Searching crystals that contain hafnium for a target volume per atom

Using PBEsol in VASP, we calculate the volume per atom of 10 crystals that contain hafnium one after the other until one of them comes within 0.3 Å³ of 13.5 Å³. The table below lists the mean atomic mass of each candidate, which is already known.

```
candidate      structure  mean atomic mass (u)
Zr2HfTiS4O4           C2                 50.09
ZrHfSi2O8           Amm2                 37.82
HfSiO4            I4_1/a                 45.10
ScHfSb            P4/nmm                115.07
HfTaC2            P4/nmm                 95.87
ScHfVW2Mo             Cm                123.00
ZrHfSn2Pb4O12       Amm2                 76.40
ZrHfTa2O8            I-4                 63.30
Mg2HfTiO6           P4mm                 37.10
La2Hf2O7           Fd-3m                 67.89
```

For crystals that contain hafnium, earlier calculations show that the volume per atom is mostly larger where the mean atomic mass is higher. We made use of this trend when choosing candidates.

The search begins with ZrHfSn2Pb4O12. Its volume per atom is 14.0 Å³. The result is above the target. We therefore pick La2Hf2O7, whose mean atomic mass is lower at 67.89 u, and obtain 13.9 Å³. Since the value is too high, the next choice is ZrHfTa2O8, with a lower mean atomic mass of 63.30 u. Its result is 10.8 Å³. The search is stopped at this point. Taken together, the results and the search rule place the mean atomic mass of the wanted crystal between 63.30 u and 67.89 u, with 13.5 Å³ as the aim. No untried candidate has a mean atomic mass inside that interval. The nearest value we obtained was 13.9 Å³, for La2Hf2O7.